Here the uniaxial stress of W4TeS7 (Cm) should come out at 2.887 GPa, within 0.300 GPa. The unknown is the strain along [100] under uniaxial stress. We search for it with GFN1-xTB runs in tblite. The available settings are -1.6, -0.8, +0.8 and +1.6 %. No others can be run.

At -1.6 %, the starting point, the value is -3.162 GPa. The current value is too low. It is known that more stretching needs more tensile stress. This points towards +0.8 %, which gives 1.454 GPa.

A straight line through the last two runs reaches the target at about +1.55 %. The nearest setting available is +1.6 %. It gives 2.822 GPa. The target is met, so the search finishes.